Which of 15 crystals of space group I-4 has a band gap of 3.62 eV, within 0.10 eV? The band gap is calculated for one candidate at a time with r2SCAN in VASP 6.6.1.

The table below lists the formation energy of each candidate, taken from previous calculations.

| candidate | formation energy (eV/atom) |
|---|---|
| ZrHfTiSiSe8 | -0.993 |
| AlGaCu2Te4 | -0.390 |
| Al2CuAuS4 | -0.852 |
| ZnAg2SiTe4 | -0.233 |
| ZnAgAsO4 | -1.239 |
| CaZrTiPbO6 | -3.079 |
| Mg2SiPbP4 | -0.368 |
| Mg2SiGeP4 | -0.464 |
| TiSiO4 | -3.125 |
| MgBeSi2As4 | -0.316 |
| K2GaInS4 | -1.163 |
| Na2HgI4 | -1.080 |
| LuHf2TaO8 | -3.677 |
| NaScW2O8 | -2.643 |
| Al4InSb4P | -0.320 |

Among crystals of space group I-4, a higher formation energy has in earlier results mostly gone together with a smaller band gap. The search makes use of this tendency.

The first candidate is Mg2SiGeP4, with a band gap of 1.73 eV.

The result is too low, so a crystal with a lower formation energy is taken next: NaScW2O8, with a formation energy of -2.643 eV/atom. It gives 3.67 eV.

This crystal therefore meets the requirement, and the search concludes after two runs.